## Tuning the volume per atom of YIn3 (Cu3Au type) through the pressure

Here the task is to find which pressure gives YIn3 (Cu3Au type) a volume per atom of 22.4 Å³, within 0.1 Å³, and LDA calculations in SIESTA 5.4.2 do the work. Keep in mind, though, that runs are possible at 0, 2, 4, 6 and 8 GPa and nowhere in between.

The first run is at 0 GPa, and it comes out at 23.0 Å³.
What we have so far is too high. Physics helps here: pressure lowers the volume per atom. Following that, the next setting is 2 GPa, and it gives 22.4 Å³.
This lands close enough to 22.4 Å³, so we are done after two runs.